The aim is to find the share of W replaced by Mo at which NbW3Se8 (Pmm2) has a formation energy of -0.7312 eV/atom, to within 0.0050 eV/atom. Calculations use r2SCAN+D3(BJ) in VASP 6.6.1. Runs are possible only at 0, 33.3, 66.7 and 100 %, so the answer is limited to these settings.

The first run, at 66.7 %, gives -0.7681 eV/atom.

The result falls short of the target. To find the direction, we run at 0 % and obtain -0.6994 eV/atom.

Drawing a straight line through the last two points gives about 31 %. The nearest setting we can use, 33.3 %, yields -0.7323 eV/atom.

With this, the target is met and the search is complete.